We determine the thickness of a film with (110) faces at which the band gap of BP (zinc blende) reaches 0.28 eV to within 0.01 eV, using PBEsol calculations in ABINIT. The search is restricted to the discrete settings 6.4, 9.6, 12.8 and 16 Å.

The search begins at 6.4 Å, where the value is 0.53 eV. With the extreme setting yielding an excessive value in the first run, the remaining candidates all lie on a single side. The subsequent calculation at 12.8 Å returns 0.31 eV. The last step went the right way but stopped short of the target, so 16 Å is tried next, returning 0.28 eV. Agreement with 0.28 eV is thus achieved within the tolerance, concluding the search after three runs.